**Screening crystals that contain caesium for a chosen mean nearest-neighbour distance**

The search covers 12 crystals that contain caesium, with a mean nearest-neighbour distance of 3.0268 Å, within 0.0600 Å, as the aim. One candidate at a time is calculated with AM05 in SIESTA 5.4.2. Already known for each candidate is the mean atomic mass, listed as follows.

| candidate | mean atomic mass (u) |
|---|---|
| Cs2GeSnCl6 (Pm) | 67 |
| CsK2Sb (Heusler) | 83 |
| CsTlSnF6 (P3m1) | 63 |
| CsCdBr3 (cubic perovskite) | 97 |
| Cs2InAuBr6 (Fm-3m) | 106 |
| Cs2SnBr6 (Fm-3m) | 96 |
| Cs2PdCl4 (P4/mmm) | 73 |
| CsPbIBr2 (P4/mmm) | 125 |
| Cs2MoBr6 (Fm-3m) | 93 |
| Cs5Sr2Sb3 (I4/mmm) | 121 |
| CsGeI3 (cubic perovskite) | 117 |
| CsNaSeO4 (P-3m1) | 43 |

Since earlier results for crystals that contain caesium mostly pair a higher mean atomic mass with a larger mean nearest-neighbour distance, the search is steered accordingly. The search starts with Cs2PdCl4, which gives 2.6444 Å. This result is too low, so a crystal with a higher mean atomic mass is taken next: Cs2MoBr6, with a mean atomic mass of 93 u. It gives 2.8048 Å. A straight line through the two latest results suggests a mean atomic mass near 121 u. The remaining crystal closest to it is Cs5Sr2Sb3 (121 u), with a result of 3.7094 Å. The last two results, joined by a straight line, point to a mean atomic mass of about 100 u. Of the remaining crystals, CsCdBr3, with 97 u, is closest and gives 3.0122 Å. This is the crystal in question, and no further candidates need be examined.